**Tuning the strain along [001] under uniaxial stress to reach a chosen mean nearest-neighbour distance for La6MgAl (P4/mmm)**

We wanted to find the strain along [001] under uniaxial stress at which the mean nearest-neighbour distance of La6MgAl (P4/mmm) came to 3.464 Å, within 0.001 Å, and answered this with PBEsol calculations in the unnamed code. Only 0, +1, +2 and +3 % were open to calculation, so the answer had to be chosen from among these values.

The first run, at 0 %, gave 3.455 Å. At this stage the value was too low. It is known that stretching a crystal usually moves its atoms apart. The search therefore continued with +2 %, and the result was 3.465 Å. This was within the tolerance of the target, and the search ended after two runs. Interpolating between the runs, exactly 3.464 Å would have been reached at about +1.80 %.